We look for the strain along [1-100] under uniaxial stress at which In2SbAs (R3m) has a volume per atom of 33.544 Å³, within 0.030 Å³, using PBE in CP2K 2026.2. We can run the calculations at -1, 0, +1 and +2 %, and at no other settings.

Starting at 0 %, we get 33.344 Å³. The current result is too low. We know that stretching a crystal usually gives it more volume, so we move to +1 %, and the value there is 33.473 Å³. A straight line through the last two runs reaches the target at about +1.6 %. The nearest available setting is +2 %, which gives 33.630 Å³. Neither +1 % nor +2 % gives a result within the tolerance, although the target of 33.544 Å³ lies between them and no setting lies between the two. Of these, +1 % is closest, with 33.473 Å³. Drawing a straight line between the two results, the target would be reached at about +1.5 %.